We want to know at which pressure the change in volume per atom of Li4NbO4 (I4/m) comes to -4.704 %, allowing 0.500 % either way. PBEsol calculations in Quantum ESPRESSO will tell us. The settings you can choose from are 4, 8, 12 and 16 GPa, and nothing in between can be run.

We start at 12 GPa and get -11.128 %. Too low so far. Since one run says nothing about the direction, we add a run at 16 GPa. It gives -13.725 %. From a straight line through the last two points, the target should lie near 2.1 GPa. The closest setting we can use is 4 GPa, and there the result is -4.490 %. That meets the target of -4.704 % within the tolerance, and the search ends.